# Selection by change in volume per atom among yttrium-doped crystals

Among 11 yttrium-doped crystals, one with a change in volume per atom of 2.155 %, within 0.200 %, is sought. Candidates are calculated one at a time with PET-OMat-S in UPET 0.3.1.

The table lists the distance to the site's neighbours of each candidate, as obtained in earlier calculations.

| candidate | crystal structure | defect | mean distance to neighbours (Å) |
|---|---|---|---|
| LaTiNO2 | I2_12_12_1 | Y-doped, cell of 30 atoms | 2.3590 |
| LaCeRu4 | F-43m | Y-doped, cell of 24 atoms | 3.1834 |
| HfSiC2 | R3m | Y-doped, +2.25% biaxial strain in the (0001) plane, cell of 28 atoms | 2.3069 |
| TiO2 | I4_1/amd | Y-doped, cell of 54 atoms | 2.1751 |
| LiZrAlPd | F-43m | Y-doped, cell of 32 atoms | 2.8247 |
| Sc2GaIn3N6 | P4mm | Y-doped, cell of 48 atoms | 2.3845 |
| ThWB4 | Cmmm | Y-doped, cell of 24 atoms | 2.8917 |
| Zr2HfTiO8 | C222 | Y-doped, cell of 36 atoms | 2.2194 |
| CaCdF4 | P4/mmm | Y-doped, cell of 24 atoms | 2.2874 |
| ZrMo2 | cubic Laves | Y-doped, cell of 24 atoms | 3.2237 |
| BaF2 | fluorite | Y-doped, cell of 24 atoms | 2.3617 |

The choice is guided by earlier results for yttrium-doped crystals: where the distance to the site's neighbours is larger, the change in volume per atom is mostly smaller.

The first candidate is Y-doped HfSiC2, with a change in volume per atom of 1.093 %.

This is too low, so a crystal with a smaller distance to the site's neighbours comes next: Y-doped TiO2, with 2.1751 Å. It gives 2.443 %.

A straight line through the last two results puts the target at a distance to the site's neighbours of about 2.2032 Å. Of those left, Y-doped Zr2HfTiO8 comes nearest (2.2194 Å) and gives 1.535 %.

Distance to the site's neighbours of the wanted crystal, as inferred from the results and the search rule: between 2.1751 Å and 2.2194 Å. No untried candidate lies in this range, so the search stops here. The closest value, 2.443 %, belongs to Y-doped TiO2.